We want the share of Ta replaced by Nb at which the band gap of TaGaO4 (P2/c) reaches 3.210 eV, within 0.020 eV. SG4 calculations in VASP answer this. The crystal structures come from an earlier relaxation with HSE06. Only a fixed set of settings is available: 0, 25, 50, 75 and 100 %.

We start at 100 %. The result is 3.155 eV. With the first run placed at the extreme end of the range and its result too low, the search could only move in one direction. 75 % was therefore tried next, giving 3.213 eV. This is close enough. We end the search here. The runs bracket the target. Interpolation places exactly 3.210 eV near 76.3 %.